To find the biaxial strain in the (010) plane that brings the minimum direct gap of Na2SiO3 (Cmc2_1) to 4.913 eV (within 0.007 eV), a series of r2SCAN+D4 calculations was run in VASP 6.6.1. Before these calculations, all structures were relaxed using PBEsol. Only the following settings can be checked: -1, 0, +1 and +2 %.

The first run, at 0 %, gives 4.864 eV.

The result falls short of the target, and a single run cannot tell which way to move. At -1 %, the second run gives 4.909 eV. The result meets the target (4.913 eV) within tolerance. Search complete.